The aim is to find the share of S replaced by Se at which ZrTaSnS6 (single layer) has a mean nearest-neighbour distance of 2.622 Å, to within 0.007 Å. The runs use PBE in VASP. Calculations can be done at 0, 33.3, 66.7, 83.3 and 100 % and at no other setting.

Run one is at 0 % and yields 2.513 Å. Too low on the first run, at the edge of the range. Only one direction is left to search. With 33.3 %, the result is 2.544 Å. The last step helped but fell short, so we go on to 66.7 %, which gives 2.583 Å. The direction is right but the step was too short. Going further, to 83.3 %, gives 2.621 Å. This meets the target, and we stop.

All runs described above, in the order they were made:

| share replaced (%) | mean nearest-neighbour distance (Å) |
|---|---|
| 0 | 2.513 |
| 33.3 | 2.544 |
| 66.7 | 2.583 |
| 83.3 | 2.621 |